Control of the minimum direct gap of BaTiO3 (R3m) by the shear strain between [0001] and [11-20]

To find where the minimum direct gap of BaTiO3 (R3m) equals 3.02 eV within 0.01 eV, we vary the shear strain between [0001] and [11-20] and calculate each setting with PBE in VASP 6.6.1. We compute this quantity only at 0, +1.5, +3 and +4.5 %.

A first calculation at 0 % gives 3.04 eV.

Because the first run sits at an extreme setting and its value exceeds the target, every remaining candidate lies on one side. The next run uses +1.5 % and yields 3.02 eV. With this value inside the tolerance around the target of 3.02 eV, the search concludes.